Searching among arsenic-doped crystals for a given substitution energy

Among 12 arsenic-doped crystals, which reaches a substitution energy of 2.76 eV to within 0.20 eV? Unnamed-code calculations with r2SCAN+rVV10, one candidate at a time, will tell. Table: distance to the site's neighbours of each candidate, from earlier calculations.

\begin{tabular}{lrrr}
\hline
candidate & crystal structure & defect & mean distance to neighbours (Å) \\
\hline
InSb & zinc blende & As-doped, cell of 32 atoms & 2.6716 \\
GaN & wurtzite & As-doped, cell of 36 atoms & 2.1459 \\
Mg3Pb4Se4S3 & R3m & As-doped, cell of 42 atoms & 2.8461 \\
SbTe & P-3m1 & As-doped, cell of 48 atoms & 3.0024 \\
Al4C3 & R-3m & As-doped, cell of 63 atoms & 2.3167 \\
CoSi2 & fluorite & As-doped, cell of 24 atoms & 2.5487 \\
W4SeS7 & P3m1 & As-doped, cell of 48 atoms & 2.5394 \\
MgO & rock salt & As-doped, cell of 54 atoms & 2.2557 \\
ZnGaNO & Pca2\_1 & As-doped, cell of 32 atoms & 2.2923 \\
ZnHgS2 & P3m1 & As-doped, cell of 36 atoms & 2.4844 \\
Ga2TeS2 & I4\_1md & As-doped, cell of 30 atoms & 2.4393 \\
CdSe & rock salt & As-doped, cell of 54 atoms & 2.7865 \\
\hline
\end{tabular}

Earlier results for arsenic-doped crystals show that those with a larger distance to the site's neighbours mostly have a lower substitution energy. This guides the choice of candidates. First run: As-doped CdSe, giving 2.01 eV. The value falls short of the target, so the next candidate has a smaller distance to the site's neighbours. As-doped CoSi2, at 2.5487 Å, gives 2.68 eV. The crystal fits the target 2.76 eV. The search is finished.